Finding the shear strain between [1-100] and [0001] at which MgCdC2O6 (R-3) reaches a chosen minimum optical phonon frequency

This part asks at which shear strain between [1-100] and [0001] the minimum optical phonon frequency of MgCdC2O6 (R-3) comes to 125.29 cm⁻¹, with a tolerance of 0.60 cm⁻¹. To answer this, calculations were run with PBE in VASP 6.6.1. Only a fixed set of settings is available for the runs, namely 0, +1.8, +3.6 and +5.4 %.

The value at 0 %, the first setting tried, is 132.01 cm⁻¹. Since the first result was too high and it came from the setting at the very end of the range, the search had to move in the only direction left. This led to +3.6 %, which gave 125.02 cm⁻¹. The run at +3.6 % gives 125.02 cm⁻¹, which is close enough to 125.29 cm⁻¹. This took two runs.